Problem: at which pressure does the lattice parameter b of MnCoSb2As2 (Pm) reach 2.9852 Å, within 0.0100 Å? Calculations with PBE in VASP 6.6.1 answer this. Admissible settings: 0, 4, 8, 12 and 16 GPa. No intermediate values can be computed.

First run: 0 GPa, result 3.2696 Å. The last result is too high, and pressure usually shortens the lattice parameters. Accordingly, 8 GPa is tried next. It yields 3.0200 Å.

Since the last step fell short, 12 GPa is tried next. The result is 2.9792 Å. The tolerance is met, so no further run is needed. An exact value of 2.9852 Å corresponds, by interpolation, to about 11.41 GPa.